# Matching a target maximum atomic spin moment within crystals of three elements

The question here is which of 10 crystals of three elements has a maximum atomic spin moment of 1.792 μB, within 0.090 μB. We calculate the maximum atomic spin moment for one candidate at a time with r2SCAN in the unnamed plane-wave code. From previous calculations, we already know the volume per atom of every candidate. They are listed below.

```
candidate,volume per atom (Å³)
LiCo2O4 (spinel),8.89
TiCrO3 (R3c),10.07
Fe4SiGe3 (R3),12.33
Al2CoNi5 (I4/mmm),11.06
In5Fe6Pb (Immm),18.80
Ti3VO8 (P2/m),10.29
Co3Rh2Ir (Cm),12.65
Ca2Co2O5 (Pbam),11.10
Ga2Ni9Ge (P-3m1),11.06
InFeO3 (R32),11.40
```

To choose among the candidates, we lean on earlier results for crystals of three elements. In those, a larger volume per atom mostly came with a larger maximum atomic spin moment.

Our first calculation is for Ti3VO8. The result is 0.841 μB. To bring the value up, we choose a crystal with a larger volume per atom, namely Fe4SiGe3 (12.33 Å³). The result is 1.829 μB. This crystal meets the target of 1.792 μB within the tolerance, and the search ends.